### Search among crystals that contain oxygen for a given band gap

One candidate at a time, evGW0@r2SCAN calculations in VASP are used to find which of 13 crystals that contain oxygen reaches a band gap of 9.33 eV, to within 0.20 eV. The calculations used structures previously relaxed with PBEsol.

Already available for all candidates is the mean atomic mass:

```
candidate  structure  mean atomic mass (u)
LiAlO2          R-3m                 16.48
Mg2GeO4       spinel                 26.46
LaSO            Cmce                 62.32
BiO2            C2/c                 80.33
Li4SnO4         Cmcm                 23.39
BaPtO3        P6_3mc                 76.08
NbAlO4      P2_12_12                 30.65
ZnAlGaO4        Imma                 32.30
SrMnSeO6        P312                 35.28
NiO             R-3m                 37.35
SiO2        P4_12_12                 20.03
AsO2            C2/c                 35.64
Al2O3         I4/mmm                 20.39
```

For crystals that contain oxygen, a higher mean atomic mass has mostly been found together with a smaller band gap in earlier results. The next candidate was selected on this basis.

For BiO2, taken first, the band gap is found to be 2.47 eV.

Below target, hence a candidate with a lower mean atomic mass: LiAlO2 (mean atomic mass 16.48 u) gives 9.77 eV.

A straight line through the last two results puts the target at a mean atomic mass of about 20.33 u. Of those left, Al2O3 comes nearest (20.39 u) and gives 7.74 eV.

By the linear estimate, the mean atomic mass should be about 17.33 u. Nearest among the remaining crystals: SiO2, 20.03 u, giving 9.24 eV.

This crystal is the one sought, and the search ends here.